We looked for the biaxial strain in the (001) plane that brings the mean nearest-neighbour distance of ZnSiAs2 (I-42d) to 2.3659 Å (tolerance 0.0010 Å), calculating with PBEsol in VASP. Only -3, -2, -1 and 0 % can be used as settings for the runs.

A first calculation at −2 % yields 2.3729 Å.

The current value is too high. As stretching a crystal usually moves its atoms apart, −3 % is the sensible next step, and it gives 2.3657 Å.

That meets the tolerance, and the search finishes after two runs.